Target maximum zone-centre phonon frequency without LO shift search across crystals of space group R-3m

Goal: find which of 9 crystals of space group R-3m has a maximum zone-centre phonon frequency without LO shift of 246 cm⁻¹, within 30 cm⁻¹. We calculate the maximum zone-centre phonon frequency without LO shift one candidate at a time with r2SCAN in the unnamed code.

The table lists the mean nearest-neighbour distance of every candidate, taken from earlier calculations.

```
candidate    mean nearest-neighbour distance (Å)
Cs4HfGeCl12                               2.6718
ZrTaSi2                                   2.6056
SiGe                                      2.3944
ZrTaC2                                    2.2672
ZrSi5N8                                   1.8413
Na4HgAs2                                  2.7746
ZrTaGe2                                   2.6497
SnN3                                      1.6766
Y2ScInN4                                  2.3519
```

For crystals of space group R-3m, earlier results link a larger mean nearest-neighbour distance to a lower maximum zone-centre phonon frequency without LO shift in most cases. That guides which candidate comes next. We begin the search at ZrSi5N8, which yields 951 cm⁻¹. Since the value is too high, we try Cs4HfGeCl12, which has a larger mean nearest-neighbour distance (2.6718 Å). Result: 325 cm⁻¹. We need a lower value and turn to Na4HgAs2, with a larger mean nearest-neighbour distance of 2.7746 Å. It returns 232 cm⁻¹. This crystal is the one the search looks for, so it stops here.